At what biaxial strain in the (001) plane does the density of AlGaAu (half-Heusler) reach 8.87 g/cm³, within 0.01 g/cm³? Calculations with PBEsol in VASP 6.6.1 were used to find out. Bear in mind that we can only look at 0, +1.5, +3 and +4.5 %, since those are the settings for which runs can be done here.

The search begins at +4.5 %, which gives 8.69 g/cm³. The value so far is too low. Since stretching a crystal usually lowers its density, the next setting to try is +3 %, which gives 8.78 g/cm³. From the last two runs, a linear estimate places the target at about +1.5 %. At +1.5 %, the closest available setting, the result is 8.87 g/cm³. That is close enough to the target of 8.87 g/cm³, and the search ends.